Goal: a density of 8.2 g/cm³ for BaHgPb (C2/m), within 0.1 g/cm³, by choosing the biaxial strain in the (001) plane. Method: SevenNet-0, run in SevenNet 0.13.0. Only the settings 0, +1.5, +3 and +4.5 % are open to us.

The search starts at +1.5 %, which gives 8.5 g/cm³. At this point the value is too high. A known fact helps here: stretching a crystal usually lowers its density. It points the search toward +3 %. The value for +3 % is 8.4 g/cm³. Right direction, not yet far enough. The run at +4.5 % yields 8.2 g/cm³. This meets the target within the tolerance. The search took three runs.